Finding the shear strain between [110] and [001] that gives Si (diamond) a chosen mean nearest-neighbour distance

At what shear strain between [110] and [001] does the mean nearest-neighbour distance of Si (diamond) reach 2.343 Å, to within 0.001 Å? We answer this with calculations using WC in ABINIT. We can carry out runs at 0, +1.8, +3.6 and +5.4 % and at no other settings.

The search opens with a run at 0 %, which gives 2.352 Å. Starting at an end of the range gave a value that was too high. That leaves a single direction to search in, and the next choice is +3.6 %. It yields 2.334 Å. A straight line through the last two runs reaches the target at about +1.8 %. The nearest setting available is +1.8 %, which gives 2.343 Å. This result lies within the tolerance, which completes the search.